The task is to find, among 9 crystals of space group Pmn2_1, a crystal whose Debye temperature is 360.6 K. A deviation of 20.0 K is allowed. The calculations use PET-MAD-S 1.6 in UPET 0.3.1, one crystal after another.

We already know the mean nearest-neighbour distance of every candidate from earlier calculations. The values are as follows.

| candidate | mean nearest-neighbour distance (Å) |
|---|---|
| Al2SeS | 2.37 |
| Ag2SiSn | 2.69 |
| GaAlAs2 | 2.46 |
| Li2AlCuN2 | 1.94 |
| GaAlN2 | 1.90 |
| InCd2AgS4 | 2.50 |
| Al2SbAs | 2.52 |
| Li3BiO4 | 1.96 |
| GaAlP2 | 2.36 |

What do earlier results tell us? For crystals of space group Pmn2_1, the Debye temperature is mostly lower when the mean nearest-neighbour distance is larger. We pick candidates with this in mind. The first candidate is InCd2AgS4. Its Debye temperature comes out as 193.9 K. The value is below the target. The next candidate should have a smaller mean nearest-neighbour distance. We take GaAlP2, whose mean nearest-neighbour distance is 2.36 Å. The result is 470.0 K. By a linear estimate, the target needs a mean nearest-neighbour distance of about 2.42 Å. The nearest crystal left is GaAlAs2, with 2.46 Å. Its value is 348.0 K. So this is the crystal we wanted. The search took three runs.